Among 12 films that contain aluminium, one with a minimum direct gap of 2.8 eV, within 0.1 eV, was sought by calculating candidates in sequence with GPAW and PBE. For each candidate, the mean nearest-neighbour distance was already available from earlier calculations. These values are as follows.

| candidate | crystal structure | film | mean nearest-neighbour distance (Å) |
|---|---|---|---|
| Al2In3As4P(010) | Cm | 6.3 Å | 2.4948 |
| BaAl2P2(11-20) | P6_3/mmc | 4.0 Å | 2.4776 |
| Al2GaSbAs2(010) | Cm | 4.2 Å | 2.4697 |
| AlGaInAs3(010) | Imm2 | 10.4 Å | 2.5131 |
| AlInO3(11-20) | R3c | 7.8 Å | 1.9171 |
| YAl3N4(11-20) | P3m1 | 8.2 Å | 1.9091 |
| InAlSb2(11-20) | P3m1 | 4.5 Å | 2.6902 |
| AlInBiSb(11-20) | R3m | 4.6 Å | 2.7300 |
| Al2O3(001) | C2/m | 16.5 Å | 1.7917 |
| GaAlAs2(100) | Pmn2_1 | 6.1 Å | 2.4657 |
| Al2GaAs3(100) | Imm2 | 4.1 Å | 2.4229 |
| Al3Ga3Bi2SbAs3(010) | Cm | 6.4 Å | 2.5513 |

In earlier results for films that contain aluminium, those with a larger mean nearest-neighbour distance mostly had a smaller minimum direct gap. I relied on this when choosing the next candidate.

1. A first calculation for AlInBiSb(11-20) gave 1.3 eV.
2. With the result too low, a smaller mean nearest-neighbour distance was called for, and AlInO3(11-20) (1.9171 Å) came next, giving 1.7 eV.
3. This is too low, so I turned to a crystal with a smaller mean nearest-neighbour distance: Al2O3(001), whose mean nearest-neighbour distance is 1.7917 Å. It gave 2.8 eV.

That places the crystal within the tolerance, and the search among the candidates ended there.